The aim was to find, among 14 crystals that contain carbon, a crystal with a minimum direct gap of 1.841 eV within 0.200 eV. Calculations used PBEsol in GPAW, one candidate after another. Before these calculations, the structures were relaxed with PBE.

The table gives the mean atomic mass, known beforehand for all candidates.

| candidate | structure | mean atomic mass (u) |
|---|---|---|
| Rb4AuIrC4 | P-3m1 | 77.91 |
| SiSnC2 | P-4m2 | 42.70 |
| MgAl2C2 | P-3m1 | 20.46 |
| TiSiC2 | P-4m2 | 24.99 |
| CdCO3 | R-3c | 34.48 |
| Si4SnC5 | Cm | 29.11 |
| ZrSi2C3 | P6_3mc | 30.57 |
| MgCO3 | R-3c | 16.86 |
| Si4SnC5 | P3m1 | 29.11 |
| HfC | zinc blende | 95.25 |
| HfSi4C5 | Cm | 35.09 |
| HfTiSi8C10 | Cm | 28.56 |
| VTlC2 | R3m | 69.84 |
| SiCO4 | I-4 | 17.35 |

For crystals that contain carbon, earlier results show that the minimum direct gap is mostly smaller where the mean atomic mass is higher. The search made use of this.

We began with MgCO3, which gives 5.574 eV.

The result exceeds the target. VTlC2, with its higher mean atomic mass of 69.84 u, gives 0.638 eV.

The result falls short of the target. SiSnC2, with its lower mean atomic mass of 42.70 u, gives 1.958 eV.

The result is within the tolerance, so the search ends with this crystal after three runs.